### A search for density of states near the Fermi level among crystals that contain titanium

Which of 9 crystals that contain titanium has a density of states near the Fermi level of 1.21 states/eV per atom, within 0.04 states/eV per atom? The density of states near the Fermi level is calculated with TPSS in Quantum ESPRESSO 7.5, one candidate at a time. Before these calculations, the crystal structures were relaxed with r2SCAN. The table below gives the known mean atomic mass of each candidate.

```
candidate	structure	mean atomic mass (u)
BaTiS3	cubic perovskite	56.3
Ti2TaRu4W	P4/mmm	108.1
Ti2PdSi2	P4/mbm	51.7
TiTaCo2Ru2	Imm2	91.5
Ti2V2PdSi3	Pm	48.5
TiMoCN	P3m1	42.5
TiS	WC type	40.0
ZrTi2MoC4	C2/m	41.4
ZrHfTi2N4	Cmmm	52.7
```

Among crystals that contain titanium, a higher mean atomic mass has mostly gone with a higher density of states near the Fermi level in earlier results. That is used here to pick candidates.

First up is ZrHfTi2N4, which gives 0.42 states/eV per atom. Below target. Next is Ti2TaRu4W, chosen for its higher mean atomic mass (108.1 u), and it gives 1.20 states/eV per atom. That is a match, which ends the search after two runs.